The task was to find the biaxial strain in the (001) plane that brought the volume per atom of ZnSe (rock salt) to 19.48 Å³, within 0.02 Å³. Each run was an mBEEF calculation done in VASP 6.6.1. We restricted ourselves to 0, +1, +2 and +3 %, because no calculations could be carried out at any other setting.

We started at +1 % and got 19.34 Å³. We were too low at this stage. Since stretching a crystal usually gives it more volume, we moved to +3 %, on the side that should correct this. That run gave 19.72 Å³.

We drew a straight line through the last two results. It crossed the target at about +1.7 %, so we ran the nearest available setting, +2 %, and got 19.48 Å³. This was within the tolerance, so the search stopped here.